Find which of 12 crystals that contain molybdenum has a maximum zone-centre phonon frequency without LO shift within 30.0 cm⁻¹ of 557.9 cm⁻¹. Each candidate is calculated in turn, using vdW-DF-cx in SIESTA 5.4.2. We begin with the volume per atom of each candidate, known from earlier calculations.

```
candidate	volume per atom (Å³)
TaMo (CsCl type)	16.5
MoS2 (P6_3/mmc)	17.6
Ba3Mo2O7 (I4/mmm)	14.5
MoTe2 (P6_3/mmc)	25.5
MoTeS (R3m)	21.2
MoP (WC type)	14.4
HfMoN2 (P-6m2)	10.7
WMo (Cmme)	15.7
WMoO6 (P4mm)	14.1
W2MoO9 (Cmmm)	15.2
ReMo2 (Fmmm)	15.3
TaMoTe4 (Pm)	25.5
```

Earlier results suggest that, for crystals that contain molybdenum, a larger volume per atom usually comes with a lower maximum zone-centre phonon frequency without LO shift, so we choose accordingly.

The calculation for MoP, taken first, gives 411.4 cm⁻¹. Too low. We therefore take HfMoN2, whose volume per atom is smaller (10.7 Å³), and obtain 561.6 cm⁻¹. That is close enough to the target, so this crystal is the answer.